In this part we want to find which of 12 crystals of space group Cmme has a maximum zone-centre phonon frequency without LO shift of 180 cm⁻¹, within 8 cm⁻¹. The maximum zone-centre phonon frequency without LO shift is calculated for one candidate at a time with PET-MAD-S 1.6 in UPET. Earlier calculations give us the volume per atom of each candidate, listed in the following table.

| candidate | volume per atom (Å³) |
|---|---|
| Mg3AsP | 22.403 |
| Cd3SbAs | 27.929 |
| NbMo | 16.894 |
| Cd3BiAs | 28.712 |
| AgMo | 16.561 |
| WMoSi4 | 13.304 |
| Al4CuW | 16.107 |
| Zn3AsP | 18.971 |
| ZrAl4Cu | 17.233 |
| Cu3AsP | 16.195 |
| Cd3AsP | 24.751 |
| TiAl4Cu | 15.966 |

To pick candidates, we used a trend from earlier results for crystals of space group Cmme. There, a larger volume per atom mostly comes with a lower maximum zone-centre phonon frequency without LO shift. The first candidate is AgMo, and its maximum zone-centre phonon frequency without LO shift comes out as 237 cm⁻¹. Since this is too high, the next candidate should have a larger volume per atom. We chose Zn3AsP (18.971 Å³) and got 303 cm⁻¹. For Zn3AsP, the result moved away from the target, against the rule of thumb, so the volume per atom is not all that counts. We carried on with the search. Since the result lies above the target, Cd3AsP comes next, with a larger volume per atom of 24.751 Å³. Its value is 260 cm⁻¹. This is higher than we want, so we went to Cd3BiAs, whose volume per atom of 28.712 Å³ is larger. We get 184 cm⁻¹. Since this is within the tolerance of the target, we can stop here.